Selecting a crystal with a target surface energy from films that contain sulfur

Calculations with PET-MAD-S 1.6 in UPET are used to search 9 films that contain sulfur for one whose surface energy comes to 0.61 J/m², allowing a deviation of 0.03 J/m², with one candidate calculated at a time. The mean nearest-neighbour distance of each candidate, known from earlier calculations, is listed in the following table.

| candidate | crystal structure | film | mean nearest-neighbour distance (Å) |
|---|---|---|---|
| CdAg2SiS4(100) | I-42m | 13.8 Å | 2.259 |
| Li2S(110) | antifluorite | 8.1 Å | 2.401 |
| Al4P2S3(11-20) | P-6m2 | 11.3 Å | 2.266 |
| CdHgTeS(11-20) | P3m1 | 6.6 Å | 2.538 |
| Cd2SeS(11-20) | R3m | 6.4 Å | 2.518 |
| AlCu2BS4(100) | I-4 | 7.6 Å | 2.024 |
| Zn3BeSeS3(11-20) | R3m | 5.6 Å | 2.207 |
| Mg2ZnS3(11-20) | P-3m1 | 9.1 Å | 2.415 |
| SbAsTe2S(010) | C2/m | 8.1 Å | 2.487 |

The choice of candidates is guided by earlier results for films that contain sulfur, in which the surface energy is mostly lower where the mean nearest-neighbour distance is larger.

The first crystal calculated is AlCu2BS4(100), which gives 1.19 J/m². The result lies above the target, so the next candidate should have a larger mean nearest-neighbour distance. This is Al4P2S3(11-20), whose mean nearest-neighbour distance is 2.266 Å, and it yields 0.66 J/m². Because the value exceeds the target, Li2S(110) is tried next, since its mean nearest-neighbour distance of 2.401 Å is larger. It returns 0.60 J/m². It follows that this is the crystal being looked for, found after three runs.